We look for a crystal with a surface energy of 0.38 J/m², within 0.08 J/m², among 9 films with (11-20) faces. Candidates are calculated one at a time with PBEsol, using VASP 6.6.1.

The table below lists the mean nearest-neighbour distance of every candidate, taken from earlier calculations.

| candidate | crystal structure | film | mean nearest-neighbour distance (Å) |
|---|---|---|---|
| NaMoSO(11-20) | R3m | 4.6 Å | 2.1469 |
| Cd5Te4S(11-20) | R3m | 4.5 Å | 2.6580 |
| KMgAs(11-20) | P6_3mc | 8.9 Å | 2.8022 |
| TaSi2C3(11-20) | P3m1 | 9.5 Å | 1.8784 |
| ZnTe(11-20) | wurtzite | 10.7 Å | 2.5888 |
| Ge4SnTe2S3(11-20) | R3m | 4.0 Å | 2.5142 |
| Mg3HgTe2S2(11-20) | P3m1 | 8.6 Å | 2.5072 |
| HfN(11-20) | wurtzite | 8.6 Å | 2.0596 |
| ZrTiN2(11-20) | R-3m | 7.8 Å | 2.0577 |

Among films with (11-20) faces, a larger mean nearest-neighbour distance has mostly gone together with a lower surface energy in earlier results, and the search uses this to choose the next candidate.

First, ZrTiN2(11-20) is calculated, giving 2.88 J/m².

That is too high. A candidate with a larger mean nearest-neighbour distance is needed, so KMgAs(11-20) (2.8022 Å) comes next and gives 0.33 J/m².

The result lies within the tolerance, which makes this the crystal the search set out to find.